### Screening crystals that contain cadmium for band gap

The task is to find a crystal with a band gap of 2.315 eV, within 0.100 eV, among 12 crystals that contain cadmium. The band gap of each candidate is computed separately with PBE in GPAW 26.7.0. The geometries used here come from an earlier relaxation with r2SCAN. The mean atomic mass is already known for each candidate:

```
candidate           mean atomic mass (u)
Zn2Cd3HgSe6 (Cm)                   95.20
MgCd2CuS4 (P3m1)                   55.11
ZnCdTe2 (R-3m)                    108.25
ZrCdCu2Se4 (I-42m)                 80.83
CdZnS2 (Ima2)                      60.48
Ga2CdS4 (I-4)                      54.30
Tl2CdGeTe4 (I-42m)                138.03
CdSiBi2 (I-42d)                   139.61
MgZrCdGeO6 (R3)                    39.66
CdSi2SnO7 (C2)                     36.30
MgCd2S3 (Cmc2_1)                   57.55
CdPbSe2 (P3m1)                    119.39
```

For crystals that contain cadmium, earlier results indicate that the band gap is mostly smaller where the mean atomic mass is higher. The choice of candidates follows this trend.

The first candidate is MgCd2CuS4. Its band gap comes out as 0.000 eV. The result is below target, so a lower mean atomic mass is called for. CdSi2SnO7 has 36.30 u and comes out at 2.922 eV. The line through the two most recent results reaches the target near a mean atomic mass of 40.21 u. We take MgZrCdGeO6 (39.66 u) and obtain 3.136 eV. The rule of thumb fails for MgZrCdGeO6: its result is further from the target. The mean atomic mass does not account for everything, so the search goes on. Since the last result is too high, Ga2CdS4 is chosen next for its higher mean atomic mass of 54.30 u. The calculation gives 2.259 eV. This crystal is the one sought, and the search ends.